Lattice parameter c of Zr3HfO8 (C2/m) as a function of share of Zr replaced by Sn

We search for the share of Zr replaced by Sn that brings the lattice parameter c of Zr3HfO8 (C2/m) to 4.802 Å within 0.003 Å, using PBEsol in GPAW 26.7.0. We can run calculations only at 0, 33.3, 66.7 and 100 %.

At 100 %, the first run yields 4.783 Å. The search opens at the extreme end of the range, and the result there is too low. That leaves settings on one side only. We run 33.3 % next and obtain 4.825 Å. A linear estimate from the last two results points to roughly 70 %, so the next run goes to 66.7 %, the closest available setting, and returns 4.800 Å. That meets the target of 4.802 Å within the tolerance, and the search stops.